At which biaxial strain in the (0001) plane does LaCuO2 (R-3m) have a minimum direct gap of 2.68 eV? Tolerance 0.02 eV. Runs use r2SCAN+D3(BJ)-ATM+SOC in the unnamed plane-wave code. Settings are limited to -2.4, -1.2, 0, +1.2 and +2.4 %. Other values cannot be run.

First run at 0 %: 2.72 eV. Too high. One run does not show which way to go. Second run at +2.4 %: 2.54 eV. Results at 0 % and +2.4 % bracket the target. Tried +1.2 %. Got 2.63 eV. No setting meets the target. The target of 2.68 eV lies between the results for 0 % and +1.2 %. Neither result is within the tolerance. The closest is 0 %, with 2.72 eV. A straight line between the two results reaches 2.68 eV at about +0.5 %.

Full list of runs, in sequence:

| strain (%) | minimum direct gap (eV) |
|---|---|
| 0 | 2.72 |
| 2.4 | 2.54 |
| 1.2 | 2.63 |